The aim was to find the pressure at which the lattice parameter a of Ba2TaBiO6 (R-3) reached 6.057 Å, within 0.005 Å. This was determined by calculations with CHGNet 0.3.0 in the chgnet package. The calculations were restricted to 0, 3, 6, 9 and 12 GPa, and no other settings were available.

The initial setting was 0 GPa, for which 6.158 Å was obtained.

The current value was too high, and because pressure usually shortens the lattice parameters, the search turned to the side this implied. At 6 GPa the result was 6.073 Å.

The last step had gone in the right direction but not far enough, so the next run was made further on, at 9 GPa. It gave 6.047 Å.

The search ended without a setting inside the tolerance. Results at the adjacent settings 6 GPa and 9 GPa bracketed the target of 6.057 Å, with 9 GPa the closer at 6.047 Å. Interpolating linearly, the target would have been reached at roughly 7.8 GPa.